Which of these 11 films that contain tin reaches an ionisation energy of 4.90 eV, within 0.05 eV? Candidates are calculated singly with WC in SIESTA 5.4.2. The structures had been relaxed beforehand with a different method, PBE.

Start from band gap, known for each candidate from earlier calculations.

```
candidate          crystal structure             film  band gap (eV)
HgSnCO(11-20)                    R3m            3.6 Å            0.8
SiGeSn2(110)                    Imm2  4.1 Å, H-capped            2.4
ZnSnO3(001)                     C2/m           22.9 Å            1.5
HfSnS4(110)                   I4_1/a            4.4 Å            1.2
Sn2Pb3SeS4(11-20)                R3m            4.2 Å            1.5
HfTiNi2Sn2(110)               Pmn2_1            3.8 Å            0.2
Sr2TiSnO6(100)                  I4/m            8.5 Å            2.3
Si4Ge2SnC3(11-20)                R3m            3.5 Å            0.6
Si2Sn(010)                      Imm2  6.2 Å, H-capped            1.1
AgSnTeSe(11-20)                  R3m            8.4 Å            0.2
Ge2SnTe2S(010)                    Cm            6.3 Å            0.6
```

Earlier results for films that contain tin show that a larger band gap mostly goes with a higher ionisation energy. This guides the choice.

We start with HfTiNi2Sn2(110): 4.15 eV. Since the value is too low, HgSnCO(11-20) follows, its band gap being larger at 0.8 eV. It yields 4.91 eV. This is the one looked for. It agrees with 4.90 eV within the tolerance.